### Locating the biaxial strain in the (001) plane at which Sc3In2N5 (I4/mmm) reaches a target maximum zone-centre phonon frequency without LO shift

This section determines the biaxial strain in the (001) plane that gives Sc3In2N5 (I4/mmm) a maximum zone-centre phonon frequency without LO shift of 613.0 cm⁻¹, within 2.0 cm⁻¹, from PBEsol calculations in VASP 6.6.1. The available settings are limited to -3, -2, -1 and 0 %.

The search begins at 0 %, which gives 621.8 cm⁻¹. The result at the extreme setting exceeds the target, which leaves settings on a single side. Of these, -2 % is the next to run, and it returns 601.6 cm⁻¹. The last two runs define a straight line that meets the target at about -0.9 %. We therefore calculate at -1 %, the nearest option, which gives 612.1 cm⁻¹. The result meets the target of 613.0 cm⁻¹ within the tolerance, so the search stops after three runs.